### Screening crystals of three elements by volume per atom

Search among 9 crystals of three elements for a volume per atom of 39.21 Å³ within 0.60 Å³, calculating one candidate at a time with r2SCAN in the unnamed plane-wave code. Mean atomic mass is known for all candidates and listed here:

```
candidate  structure  mean atomic mass (u)
MnSnO3           R-3                  44.3
Al2PtRh       P4/mmm                  88.0
ZrNb3N4         Pmm2                  53.2
GaInP2           R3m                  61.6
AlCuRu2        I-4m2                  73.2
Nb4As3P           Cm                  78.4
In3AsP2           Cc                  80.2
BaHgS2          R-3m                 100.5
Ca2Cl3F       Pmn2_1                  34.3
```

Among crystals of three elements, a higher mean atomic mass has mostly gone with a larger volume per atom in earlier results. The choice follows this.

ZrNb3N4 first: 10.97 Å³. The result is too low, so BaHgS2 follows, its mean atomic mass higher at 100.5 u. Result 39.03 Å³. This is the crystal sought, found after two runs.